Target: an ionisation energy of 4.99 eV, with a tolerance of 0.03 eV. Candidates: 9 films that contain gallium. Each is calculated in turn with HSEsol in VASP. Structural relaxation was done beforehand, with PBEsol.

The table below lists the band gap for each candidate, taken from earlier calculations.

```
candidate,crystal structure,film,band gap (eV)
GaInAs2(100),Pmn2_1,8.3 Å,1.7
Ga3SbAs2(11-20),P3m1,8.2 Å,1.4
ScAl2Ga3N6(10-10),P31m,14.5 Å,3.6
Ga2In2AsPN2(11-20),–,"7 Å, P at the surface",0.4
Ga4InSbAs4(11-20),R3m,8.3 Å,1.4
AlGa2SbAs2(010),Imm2,8.3 Å,1.3
GaAs(110),zinc blende,16.1 Å,1.5
GaB2As3(110),Cmc2_1,16.1 Å,1.4
Al3Ga2As3P2(100),Imm2,7.9 Å,1.7
```

For films that contain gallium, earlier results show that the ionisation energy is mostly higher where the band gap is larger. We let this guide the search.

1. The calculation for ScAl2Ga3N6(10-10), our first candidate, gives an ionisation energy of 6.80 eV.
2. That result is too high, so a crystal with a smaller band gap comes next: Ga2In2AsPN2(11-20), whose band gap is 0.4 eV. It gives 4.97 eV.

The result is close enough to 4.99 eV, so we have found the crystal we were after.